## The biaxial strain in the (001) plane required for a target band gap of ZrHfGe2O8 (I-4)

For ZrHfGe2O8 (I-4), the biaxial strain in the (001) plane is sought at which the band gap comes to 6.08 eV within 0.03 eV. The runs use HSE06@PBE in GPAW. All structures come from an earlier relaxation with PBE. Calculations are available only at the following settings: -4.5, -3, -1.5 and 0 %.

At 0 %, the first run yields 5.89 eV. Because the first setting lay at the limit of the range and the value came out too low, only one side is left to search. The run at -3 % gives 6.24 eV. A straight line through the two latest runs gives about -1.6 %. Rounded to the nearest setting, -1.5 %, the run yields 6.07 eV. The target of 6.08 eV is thus met within the tolerance, and the search stops here.